## Screening crystals of space group Cm that contain sulfur by shear modulus

The question is which of 16 crystals of space group Cm that contain sulfur has a shear modulus of 26.8 GPa, within 0.5 GPa. The shear modulus is calculated with PET-OMat-S+D3(BJ) in UPET, one candidate at a time. The formation energy for each candidate, from earlier calculations:

```
candidate,formation energy (eV/atom)
Bi6Te3SeS5,-0.326
As4Se3S3,-0.157
Al6Se5S,-0.690
Sn5Se7S3,-0.423
W2MoSeS5,-0.908
InBi2SbS6,-0.432
ZrHfSe3S,-1.428
In8Se5S3,-0.530
BiSbTeSeS,-0.277
HfSn2Se5S,-0.687
Zn4Be2Cd3Hg3S12,-0.633
In6Te2Se3S,-0.431
Pt2Sn2SeS7,-0.500
Zr2HfSe2S4,-1.569
ZnCd6Te6S,-0.394
Bi6Te3Se4S2,-0.316
```

In earlier results for crystals of space group Cm that contain sulfur, the shear modulus was mostly lower where the formation energy was higher. I took this as the guide for the search. For In8Se5S3, the first candidate, the result is 15.0 GPa. That is too low, so the next candidate has a lower formation energy: Zr2HfSe2S4, at -1.569 eV/atom. It gives 26.4 GPa. This crystal is the one being sought, so the search ends after two runs.